**Searching over the pressure to reach a target lattice parameter b for NiRu3 (Immm)**

Our goal was a lattice parameter b of 4.237 Å, within 0.001 Å, for NiRu3 (Immm). The question was which pressure gave this, and we found out by calculation with PBEsol in GPAW 26.7.0. We restricted ourselves to 0, 1.5, 3 and 4.5 GPa, because no calculations could be carried out at any other setting.

As a starting point we chose 0 GPa. The result was 4.244 Å. At this point the value was too high. We knew that pressure usually shortens the lattice parameters, so we chose 1.5 GPa as the next setting, on the side that this pointed to. It gave 4.237 Å. Since this was close enough to the target of 4.237 Å, no further runs were needed.